## A crystal with a specified density from among crystals that contain oxygen

Calculations with VASP at the PBE level were carried out candidate by candidate to find which of 12 crystals that contain oxygen has a density of 6.36 g/cm³ within 0.10 g/cm³.

The mean atomic mass of each candidate, which was already known, is listed in the following table.

```
candidate,mean atomic mass (u)
BaSeO4 (F-43m),47
LiNb2BiO6 (P4/mmm),50
Ba2VFeO6 (P4/mmm),48
HfTi3O8 (P3m1),38
MgZn3CdO5 (Cm),41
Na6AgAuO4 (Cmmm),42
Zn3CdO4 (R3m),47
GeO (rock salt),44
V2FeAuO7 (C2),42
Be3PbO4 (P-62c),37
Ba2CaSn3O9 (Amm2),54
HfTiPb2O6 (R3m),74
```

For crystals that contain oxygen, earlier results indicate that the density is mostly higher where the mean atomic mass is higher. We use this to guide the choice. For the first candidate, Ba2VFeO6, the calculation gives 6.18 g/cm³. With the result below the target, we turned to LiNb2BiO6, whose mean atomic mass of 50 u is higher, and found 6.34 g/cm³. As this value agrees with 6.36 g/cm³ within the tolerance, this is the crystal sought, and the search ends here.